A search over crystals that contain vanadium for a given formation energy

Which of these 11 crystals that contain vanadium has a formation energy of -1.01 eV/atom, within 0.09 eV/atom? To find out, I calculate the formation energy for one candidate at a time with PBE in VASP.

The table below gives the known mean atomic mass of each candidate.

```
candidate,mean atomic mass (u)
V10BC9 (P3m1),31.42
VMoN2 (P3m1),43.73
VMoAs2 (P-6m2),74.18
V2Au2IrC5 (Imm2),74.81
V13MnCo12 (R-3m),54.78
VGa4Co2Ni13 (P4/mmm),60.54
Ba2VRuO6 (P4/mmm),52.27
Hf2TiVO8 (Cm),48.65
Ca2VNiO6 (P4/mmm),28.58
NdV16Ga12 (R3m),61.93
V6Al16Rh7 (I4/mmm),50.27
```

What helps here is that, for crystals that contain vanadium, earlier results show a higher mean atomic mass mostly going with a higher formation energy. I picked candidates on that basis.

The first candidate was Hf2TiVO8, with a formation energy of -3.09 eV/atom. Since the result is below the target, I moved to a higher mean atomic mass and took V2Au2IrC5 (74.81 u), which gave 0.46 eV/atom. A straight line through the last two results puts the target at a mean atomic mass of about 63.98 u. Of the candidates left, NdV16Ga12 comes nearest, at 61.93 u, and it gave -0.04 eV/atom. Since the result is above the target, I moved to a lower mean atomic mass and took V6Al16Rh7 (50.27 u), which gave -0.56 eV/atom. To answer your question: we did not find a match. The rule guiding the search, together with what we have computed, puts the mean atomic mass of the wanted crystal somewhere from 48.65 u to 50.27 u. None of the candidates we have not yet tried lies in that window. The nearest result was that of V6Al16Rh7, with -0.56 eV/atom.